Here it is shown how one of 14 crystals of space group C2 that contain tin can be found with a band gap within 0.100 eV of 0.587 eV. Each calculation is made with PBE in CP2K and covers a single candidate. For each candidate, the mean nearest-neighbour distance has been calculated before. The values are as follows.

\begin{tabular}{lr}
\hline
candidate & mean nearest-neighbour distance (Å) \\
\hline
HfSiSn2O8 & 1.8160 \\
SiSn2CO8 & 1.6034 \\
Si11Sn & 2.3813 \\
SiSn2PbO8 & 1.9154 \\
Si6GeSn4C & 2.3549 \\
Si5Ge6Sn & 2.4465 \\
Si4Sn & 2.4202 \\
SiGe2SnO8 & 1.7344 \\
GeSn3F8 & 2.1112 \\
Ge2SnO6 & 1.7954 \\
Zn2Sn2AsP3 & 2.4553 \\
SnC3O8 & 1.4349 \\
Ti3Sn3S2O2 & 2.2726 \\
ZrSnO4 & 1.9607 \\
\hline
\end{tabular}

The choice of candidates can be guided by earlier results for crystals of space group C2 that contain tin. In those, the band gap was mostly smaller when the mean nearest-neighbour distance was larger. The calculation is first made for Si5Ge6Sn, giving 0.464 eV. This result is too low, so a crystal with a smaller mean nearest-neighbour distance is chosen next: Si4Sn, whose mean nearest-neighbour distance is 2.4202 Å. It gives 0.659 eV. The target, 0.587 eV, is met within the tolerance, so the search ends with this crystal after two runs.